The effective hole mass across crystals of space group R3m: a search for one value

We search 11 crystals of space group R3m for an effective hole mass of 0.80 mₑ, within 0.08 mₑ, calculating one candidate at a time with PBE in VASP. The calculations start from crystal structures that PBEsol has already relaxed.

The table lists the band gap of every candidate, taken from earlier calculations.

| candidate | band gap (eV) |
|---|---|
| Mg2Zn2CdS5 | 1.8 |
| AgBiTeSe | 0.6 |
| GaAlN2 | 2.7 |
| Zn2Cd3Se2S3 | 1.2 |
| ZnPbTe2 | 0.5 |
| PtSn3SeS7 | 0.8 |
| ZrHf2N4 | 0.8 |
| TiSnPb2O6 | 2.6 |
| ScBN2 | 2.5 |
| HfTiPb2O6 | 2.6 |
| Si3SnO8 | 3.2 |

Earlier results on crystals of space group R3m point to a trend: where the band gap is larger, the effective hole mass is mostly larger. This trend guides the choice. We begin the search with ZnPbTe2 and obtain 0.39 mₑ. The result falls short, so we pick PtSn3SeS7, whose band gap is larger at 0.8 eV. We obtain 0.85 mₑ. So this is the crystal we want. The search takes two runs in total.